Using optB88-vdW as run in CP2K 2026.2, calculations are performed for Li2W2O7 (P-1) at several values of the biaxial strain in the (001) plane until its volume per atom lies within 0.020 Å³ of 12.406 Å³. Only the settings -2, -1, 0, +1 and +2 % are available for the runs.

The initial run is made at +2 % and gives 12.643 Å³.
Stretching a crystal usually gives it more volume, as is known from physics. With the current value too high, this fixes the side on which the next setting lies, and +1 % was therefore run. Its result was 12.508 Å³.
By a linear estimate from the two most recent runs, the target lies at about +0.2 %. The calculation at the nearest available setting, 0 %, gives 12.417 Å³.
This is close enough to the target to end the search, which took three runs in total.